For LiAlO2 (P4_12_12), the thickness of a film with (001) faces is sought that yields a mean nearest-neighbour distance of 1.742 Å, with a tolerance of 0.002 Å. Answers are obtained from PBE calculations carried out with Quantum ESPRESSO 7.5. Calculations could be carried out only at 4.7, 6.3, 7.9 and 9.4 Å.

A first calculation is made at 9.4 Å, giving 1.776 Å. A result that is too high at the outermost setting leaves only one direction open. The subsequent run therefore used 7.9 Å, for which the value was 1.767 Å. The result approached the target without attaining it, and the next setting, 6.3 Å, lies further on. It returns 1.747 Å. The change was in the correct direction yet insufficient. Continuing to 4.7 Å yields 1.742 Å. This value lies within the tolerance, and the search therefore ends after four runs.